Screening crystals of three elements for a given mean nearest-neighbour distance

Using PET-OMAD-S in UPET 0.3.1, I calculate the mean nearest-neighbour distance of one candidate at a time, looking among 14 crystals of three elements for a value of 2.729 Å within 0.030 Å. Below, I list the known mean atomic mass of every candidate.

\begin{tabular}{lrr}
\hline
candidate & structure & mean atomic mass (u) \\
\hline
ScZn2Au & Heusler & 93 \\
ScTlSe2 & R-3m & 102 \\
CoCuSi4 & R-3m & 39 \\
Nb2CN & P-6m2 & 53 \\
NbV2As & Ama2 & 67 \\
CuInS2 & I-42d & 61 \\
Zn4HgAs3 & P4/mmm & 86 \\
Na2Zn2S3 & P2\_1/c & 39 \\
AgReO4 & I4\_1/a & 60 \\
Si2Ge2C & Cm & 43 \\
Nb2AsP & Pmm2 & 73 \\
Hf3Ti2Ga3 & P6\_3/mcm & 105 \\
TaGe2Pb & Pmm2 & 133 \\
LiMg2Pd & Heusler & 40 \\
\hline
\end{tabular}

Within crystals of three elements, earlier results link a higher mean atomic mass to a larger mean nearest-neighbour distance in most cases. I let this steer the search.

1. First, ScTlSe2: 2.832 Å.
2. Too high. I pick ScZn2Au, with a lower mean atomic mass of 93 u, and get 2.735 Å.

This crystal meets the target, which ends the search after two runs.